Which biaxial strain in the (001) plane brings the volume per atom of K3SbO4 (P-43n) to 19.603 Å³, give or take 0.060 Å³? The answer comes from PBEsol calculations in VASP. Results are available for -4.5, -3, -1.5 and 0 %, and nowhere in between.

Starting at 0 % gives a value of 20.447 Å³.

The value so far is too high. Since stretching a crystal usually gives it more volume, the next run uses -3 %, which gives 19.569 Å³.

Since this lies within the tolerance of the target, no further runs are needed.

By interpolation, the setting for exactly 19.603 Å³ is about -2.88 %.